The question is which pressure brings the mean nearest-neighbour distance of MgZnO2 (R3m) to 1.944 Å, within 0.002 Å. Calculations with PET-MAD-S 1.6+D3(BJ) in UPET answer it. The set of possible settings is limited to 0, 2, 4, 6 and 8 GPa.

Starting at 0 GPa yields 1.963 Å.

The value so far is too high. It is known that pressure usually brings the atoms closer together. This points to 4 GPa. The run there gave 1.945 Å. This is within the tolerance. The search ends.